To find the biaxial strain in the (001) plane for which the minimum optical phonon frequency of Zn2AgAu (Heusler) equals 96.5 cm⁻¹ within 0.7 cm⁻¹, we run a series of PBEsol calculations in VASP 6.6.1. Runs are only possible at the following settings: 0, +0.8, +1.6 and +2.4 %.

At 0 %, the starting point, the result is 99.7 cm⁻¹. With the first run already at an end of the range and its value too high, there was just one direction left to go. Moving that way to +1.6 % gave 94.2 cm⁻¹. A linear estimate from the last two results puts the target near +0.93 %. We therefore run at +0.8 %, the closest available setting, and obtain 97.8 cm⁻¹. No available setting works here. The neighbouring settings +0.8 % and +1.6 % bracket the target of 96.5 cm⁻¹, yet both miss it by more than the tolerance. The closest result comes from +0.8 %, at 97.8 cm⁻¹. Drawing a straight line between the two results puts the target at roughly +1.09 %.